## Sheets that contain indium: selection by ionisation energy

Among 8 sheets that contain indium, one with an ionisation energy of 7.51 eV (tolerance 0.08 eV) is sought. Candidates are calculated one by one using r2SCAN+rVV10 in VASP 6.6.1. The crystal structures were relaxed with PBE+D3(BJ) beforehand.

Earlier calculations give the following values of band gap for the candidates.

```
candidate                    form  band gap (eV)
In2TeSe                  2 layers          1.165
InClO                single layer          3.208
Ga2InSe2S            single layer          2.326
GaInTe2              single layer          1.783
InAgI4               single layer          0.995
InTe         parallel, Te over Te          1.519
InBrO                single layer          2.922
InS        turned 180°, S over In          1.853
```

Earlier results for sheets that contain indium show that those with a larger band gap mostly have a higher ionisation energy. This guides the choice of candidates. Starting with InS, the calculated ionisation energy is 6.40 eV. Too low. Moving to a larger band gap, InBrO (2.922 eV) is calculated and yields 7.56 eV. That matches the target of 7.51 eV, so this crystal is the one sought. The search is complete after two runs.